Finding the pressure at which W4Si3Ge5 (Imm2) reaches a target lattice parameter a

The question here is at which pressure the lattice parameter a of W4Si3Ge5 (Imm2) reaches 4.536 Å, within 0.005 Å. Calculations with HSE06 in the unnamed plane-wave code are used to answer it. Only the settings 0, 5, 10 and 15 GPa were available for the runs.

First, 0 GPa is tried, giving 4.630 Å. It is known that pressure usually shortens the lattice parameters. With the present value too high, the next run therefore uses 5 GPa, which yields 4.595 Å. Drawing a straight line through the last two results puts the target at about 13.4 GPa, so the next run is at 15 GPa, the nearest setting available. It gives 4.533 Å. This is within the tolerance, so the search ends here.